Which of the crystals of space group Fm-3m has the wanted density

Aim: among 10 crystals of space group Fm-3m, find one with a density of 6.601 g/cm³, within 0.200 g/cm³. Candidates are calculated one by one with LAK in VASP. Known in advance for every candidate is its mean atomic mass, given here.

```
candidate  mean atomic mass (u)
Ti6AlTlN2                    55
Ba2LaNbO6                    60
Sr2YFeO6                     42
RbK2ScCl6                    42
K2WSnO6                      48
La2ScInO6                    53
Cs2NaYCl6                    59
Ta3Mo                       160
Sr2ZrTiO6                    41
CrMo3                        85
```

Among crystals of space group Fm-3m, a higher mean atomic mass has mostly gone with a higher density in earlier results. The search uses this as a guide, within crystals of space group Fm-3m.

The search starts with RbK2ScCl6, whose density comes out at 2.098 g/cm³. The result falls short. Choosing a higher mean atomic mass leads to CrMo3 (85 u), which gives 9.244 g/cm³. Joining the last two points with a straight line gives a mean atomic mass near 69 u. Ba2LaNbO6, with 60 u, is nearest among the rest and gives 5.875 g/cm³. The search stops here without a result. The target was 6.601 g/cm³. Going by the rule and the values gathered, the mean atomic mass should lie between 60 u and 85 u, yet no candidate still to be tried falls within those bounds. Ba2LaNbO6 came closest, at 5.875 g/cm³.